### Screening crystals that contain indium by volume per atom

Using PBEsol in the unnamed plane-wave code, we work through 9 crystals that contain indium, one at a time, in search of a volume per atom of 14.28 Å³ within 0.50 Å³.

For all candidates, the mean atomic mass is known in advance, as the following table shows.

| candidate | structure | mean atomic mass (u) |
|---|---|---|
| YIn3O6 | Pc | 52.94 |
| InNi2Cu | P4/mmm | 73.94 |
| In2Au2Sn | P-3m1 | 148.46 |
| ZnInAsSe | R3m | 83.52 |
| NaLiIn4Ag2S8 | C2 | 60.09 |
| YSc2InN4 | P2/m | 43.71 |
| InAu6Sn | Fm-3m | 176.92 |
| Al2GaInB2Sb6 | C2 | 82.56 |
| In3SbAsP | Pmm2 | 95.35 |

Among crystals that contain indium, a higher mean atomic mass mostly goes with a larger volume per atom, according to earlier results. The search uses this to pick the next candidate.

Our first calculation, for In3SbAsP, gives a volume per atom of 29.19 Å³. To bring the result down, we take a crystal with a lower mean atomic mass, namely YIn3O6 at 52.94 u. Its result is 12.70 Å³. From a linear estimate through the last two results, the target lies at a mean atomic mass of about 57.00 u. The closest remaining crystal, NaLiIn4Ag2S8 (60.09 u), gives 24.14 Å³. None of the untried candidates has a mean atomic mass between 52.94 u and 60.09 u, the range in which the results so far and the search rule place the wanted crystal. The search therefore ends after three runs without finding it. The closest value belongs to YIn3O6, at 12.70 Å³.